Among 13 crystals that contain aluminium, I looked for one with a band gap of 2.530 eV, within 0.200 eV, calculating the band gap with revPBE in FLEUR for one candidate at a time. All structures had first been relaxed with PBE, and the calculations were made on those. The known values of mean atomic mass for the candidates are these:

| candidate | mean atomic mass (u) |
|---|---|
| ScAl2InO6 (R3) | 30.97 |
| Al4Co2NiPt (P4/mmm) | 59.95 |
| AlGaAsN (P3m1) | 46.41 |
| AlGaAsN (R3m) | 46.41 |
| La2AlFeO6 (R-3) | 45.66 |
| Al3InN4 (P-43m) | 31.47 |
| YScAlN3 (C2/c) | 33.81 |
| AlN (wurtzite) | 20.49 |
| Al2CdTe4 (spinel) | 96.68 |
| AlGaPN (P3m1) | 35.42 |
| LaYAl2O6 (R32) | 37.78 |
| Sc2AlGaO6 (R3) | 28.26 |
| AlNi (CsCl type) | 42.84 |

In earlier results for crystals that contain aluminium, the mean atomic masses and band gaps mostly move in opposite directions, a higher mean atomic mass going with a smaller band gap. I used this when choosing among the candidates.

Starting with AlN, I obtained a band gap of 4.022 eV.

As the value was too high, I moved to AlGaPN, whose mean atomic mass of 35.42 u is higher. It gave 0.000 eV.

A straight line through the last two results puts the target at a mean atomic mass of about 26.03 u. Of the candidates left, Sc2AlGaO6 comes nearest, at 28.26 u, and it gave 4.604 eV.

The last two results, taken on a straight line, point to a mean atomic mass of about 31.49 u. With 31.47 u, Al3InN4 comes nearest of the remaining candidates, and its result was 2.403 eV.

This is the crystal sought. The search took four runs in total.